Target: density of SnPb3S4 (P4/mmm) equal to 6.789 g/cm³ (tolerance 0.010 g/cm³). Varied: biaxial strain in the (110) plane. Method: PET-OMat-S, UPET 0.3.1. Calculations are available only at 0, +0.8, +1.6 and +2.4 %.

Starting value: 6.605 g/cm³ at +1.6 %. +0.8 % is chosen next. The value so far is too low, and stretching a crystal usually lowers its density. The run with +0.8 % gives 6.699 g/cm³. A linear estimate based on the last two runs gives +0.03 %. The closest available setting is 0 %. It yields 6.792 g/cm³. That lies within the tolerance, so no further runs are made.